Question: at which share of As replaced by Sb does the effective hole mass of Al5As4P (Imm2) reach 0.301 mₑ, within 0.006 mₑ? The answer is obtained from PBEsol calculations in GPAW. Calculations are available only at 0, 25, 50, 75 and 100 %.

Starting at 75 %, the value obtained is 0.319 mₑ. Too high, and with a single point the direction is undetermined. A second run at 25 % yields 0.332 mₑ. That step went the wrong way, so the setting is changed to the other side, 100 %. Result: 0.297 mₑ. This is within the tolerance of the target, and the search ends. The setting for exactly 0.301 mₑ, interpolated from the runs, is about 95.5 %.